This search covers 10 crystals that contain bismuth. The aim is a shear modulus of 30.55 GPa, with a tolerance of 1.00 GPa, and the shear modulus is computed with SevenNet-l3i5 in SevenNet 0.13.0 for one candidate at a time. Previous calculations supply the volume per atom of each candidate. They are summarised in the following table.

| candidate | volume per atom (Å³) |
|---|---|
| In2BiSe4 (P4/nnc) | 32.4 |
| SrBi2O6 (P-31m) | 16.7 |
| PbBiO3 (cubic perovskite) | 16.7 |
| Ge2BiSbTe5 (P1) | 33.3 |
| AlBBiAs (P3m1) | 22.7 |
| Al2BiP (R-3m) | 21.4 |
| Y3BiSe2O4 (Amm2) | 18.4 |
| GaBiO3 (C2/m) | 13.8 |
| V4Fe4BiAs3 (P-43m) | 15.1 |
| Bi5SbAs6 (Cm) | 30.0 |

Among crystals that contain bismuth, a larger volume per atom has mostly gone together with a lower shear modulus in earlier results. That trend helps decide which candidate to try next.

1. The first candidate is Y3BiSe2O4, and its shear modulus comes out as 18.37 GPa.
2. The target lies higher, so we went to a crystal with a smaller volume per atom: V4Fe4BiAs3, at 15.1 Å³, which gives 37.16 GPa.
3. The target lies lower, so we went to a crystal with a larger volume per atom: SrBi2O6, at 16.7 Å³, which gives 30.97 GPa.

With this value inside the tolerance, the search is complete and this crystal is the answer.